Which of 14 crystals that contain aluminium reaches a minimum direct gap of 2.6 eV, within 0.2 eV? We answer this with HSE06@PBE in GPAW, calculating one candidate at a time. The crystal structures come from an earlier relaxation with r2SCAN.

The mean atomic mass is available in advance for every candidate and appears in the table below.

```
candidate     structure  mean atomic mass (u)
Al2GaIn3N6         P3m1                 46.02
Al2HgTe4            I-4                109.28
AlGaInAs3        P6_3mc                 72.72
Al2BAs3            P3m1                 48.26
GaAlN2             C2/m                 31.18
MgAl2Ga2CdO8       Imm2                 32.72
Al3AsP2              Cm                 36.30
Ga3AlAs4          P-43m                 66.98
LuAlGa2O6            R3                 43.74
GaAlSb2          Pmc2_1                 85.06
Al4GaP5            Imm2                 33.25
AlGaIn4N6            Cm                 53.34
InAlSb2           P-4m2                 96.33
AlBN2            Pca2_1                 16.45
```

Among crystals that contain aluminium, a higher mean atomic mass mostly goes with a smaller minimum direct gap, according to earlier results. The search uses this to pick candidates.

Al2GaIn3N6 comes first and gives a minimum direct gap of 1.2 eV. To raise the value, the next candidate is AlBN2, with a lower mean atomic mass of 16.45 u. It gives 6.0 eV. A linear estimate through the last two results gives a mean atomic mass of about 37.40 u for the target. Al3AsP2, at 36.30 u, comes closest among those left and yields 2.7 eV. This crystal reaches the target of 2.6 eV within the tolerance, and the search stops.